### Setting the band gap of MoSeS (single layer) by strain along a shortest lattice vector under uniaxial stress

This section determines the strain along a shortest lattice vector under uniaxial stress at which MoSeS (single layer) has a band gap of 1.461 eV, within 0.010 eV, using WC in FLEUR MaX-R8.1. Geometries come from an earlier relaxation with PBE. Calculations can only be run at 0, +1.2, +2.4 and +3.6 %.

At 0 %, the first run gives 1.556 eV. A value that is too high, from a first run at an extreme setting, leaves settings on one side only. Next in line was +1.2 %, which gave 1.459 eV. That is close enough to 1.461 eV, so the search stops after two runs. Between the runs, interpolation gives about +1.18 % for exactly 1.461 eV.